This section records a search for the biaxial strain in the (0001) plane at which the longitudinal speed of sound of CaGaSiH (P3m1) equals 5.43 km/s to within 0.03 km/s. All runs used PBEsol in Quantum ESPRESSO. I can only run the calculation at the following settings: -3, -1.5, 0, +1.5 and +3 %.

At 0 %, the first run gives 5.84 km/s.
The value is too high. With a single run the direction is not yet clear, so I tried -1.5 % next, which gives 6.01 km/s.
The linear estimate from the last two runs is about +3.6 %. I used +3 %, the nearest setting available, and it gives 5.44 km/s.
With this result the search is finished, after three runs in total.

The table below lists all runs described above, in the order in which I made them.

| strain (%) | longitudinal speed of sound (km/s) |
|---|---|
| 0 | 5.84 |
| -1.5 | 6.01 |
| 3 | 5.44 |